We search 9 crystals of four elements for an effective hole mass of 0.386 mₑ, within 0.030 mₑ, running PBE+D3(BJ) in SIESTA on a single candidate at each step.

Earlier calculations provide the following values of the minimum direct gap for the candidates.

```
candidate,structure,minimum direct gap (eV)
Cd6Te4SeS,C222,0.67
SrLi2SnS4,I-42m,2.29
Ba2NaLiAs2,P-62m,0.75
Mg2GeH2O5,Imm2,3.64
KSr2AsCl2,P-6m2,0.73
RbPbI2Br,Pmmm,2.25
MgZn2CdTe4,Cm,1.45
Ba2NaLiSb2,P-62m,0.74
AlGa4In3Se8,P3m1,0.67
```

The search draws on earlier results for crystals of four elements, which show that a larger minimum direct gap mostly comes with a larger effective hole mass.

A calculation on MgZn2CdTe4 opens the search and returns 0.242 mₑ. Too low, so we turn to SrLi2SnS4, whose minimum direct gap of 2.29 eV is larger. It gives 0.756 mₑ. To bring the result down toward the target, we choose a smaller minimum direct gap: RbPbI2Br with 2.25 eV, giving 0.370 mₑ. This crystal matches the target of 0.386 mₑ, so no further candidate is needed.